## Biaxial strain in the (100) plane needed for a target band gap in GdTaO4 (P2/c)

Goal: find the biaxial strain in the (100) plane at which GdTaO4 (P2/c) has a band gap of 3.245 eV, within 0.020 eV. We use PBEsol calculations in VASP. The data set covers 0, +1.5, +3 and +4.5 % and no other settings.

We start at +1.5 %. This gives 3.373 eV. This is too high. One run does not show which way to go, so a second run is made at 0 %. It gives 3.478 eV. A straight line through the last two runs reaches the target at about +3.3 %. The nearest available setting is +3 %. It gives 3.253 eV. The target is met within the tolerance. The search ends after three runs.

Each run described above appears in the table below, in order.

| strain (%) | band gap (eV) |
|---|---|
| 1.5 | 3.373 |
| 0 | 3.478 |
| 3 | 3.253 |